## Worked solution: matching the mean nearest-neighbour distance of La2HfPbO6 (R-3) by choice of pressure

Question: for which pressure is the mean nearest-neighbour distance of La2HfPbO6 (R-3) equal to 2.1747 Å, within 0.0020 Å? I settle it with calculations at the PBE level in VASP 6.6.1. For the calculations, I am limited to 0, 2, 4 and 8 GPa.

I start at 0 GPa, which gives 2.1997 Å.

So far the value is too high. From physics, pressure usually brings the atoms closer together. I therefore continue with 4 GPa, and the result is 2.1757 Å.

With this I have met the target of 2.1747 Å after two runs.